## Finding the strain along [11-20] under uniaxial stress that gives GaSe (P-6m2) the wanted band gap

We want to know at what strain along [11-20] under uniaxial stress the band gap of GaSe (P-6m2) comes to 0.67 eV, give or take 0.02 eV. To find out, we run LDA in GPAW with local orbitals. The geometries come from an earlier relaxation with PBE+D3(BJ). Calculations are limited to this set: -1.2, 0, +1.2 and +2.4 %.

We start at 0 % and get 0.57 eV. That is too low. One run does not tell us which way to go, so we make a second run at +2.4 %, which gives 0.34 eV.

A linear estimate from the last two runs points to about −1.0 %. We take −1.2 %, the closest available setting, and get 0.68 eV. This is within the tolerance of the target, so the search stops here.